For CuBiSCl2 (Cmcm), we seek the strain along [010] under uniaxial stress at which the density comes to 5.550 g/cm³ within 0.004 g/cm³, using PBE calculations in GPAW. Calculations are available only at -3, -2, -1 and 0 %, so the answer must be chosen from these settings.

In the first run, at 0 %, the value obtained is 5.492 g/cm³. The value so far is too low. Since stretching a crystal usually lowers its density, the next run uses −1 %, which gives 5.520 g/cm³. A linear estimate places the target at about −2.1 %. At −2 %, the nearest available setting, the result is 5.548 g/cm³. This agrees with the target of 5.550 g/cm³ within the tolerance, so the search ends after three runs.